The question is at which biaxial strain in the (110) plane the volume per atom of AlGaNi2 (P4/mmm) reaches 12.395 Å³, within 0.010 Å³. I answered it with PBE calculations in VASP. For this one, runs can be done at -2, -1, 0, +1 and +2 % and nowhere in between.

At 0 % the result is 12.252 Å³. The value so far is too low. Since stretching a crystal usually gives it more volume, the next setting to try is +1 %, and that gives 12.323 Å³. Fitting a straight line to the last two runs suggests +2.0 %. The closest setting on offer is +2 %, and the result is 12.402 Å³. That is within the tolerance, so the search stops here.